At which share of Br replaced by I does the volume per atom of CuBr (zinc blende) come to 21.7 Å³, within 0.2 Å³? We answer this with PBEsol runs in VASP. The only settings we can calculate are 0, 25, 50, 75 and 100 %.

At 100 % the calculation returns 26.2 Å³. Since the first run already uses an extreme setting and its value is too high, the search can only move one way. 75 % is next and gives 25.2 Å³.

The last step goes the right way but not far enough. We move on to 50 % and get 24.0 Å³. A straight line through the last two runs reaches the target at about 2 %. The nearest available setting is 0 %, and it gives 21.8 Å³. This is within the tolerance, so the search stops here.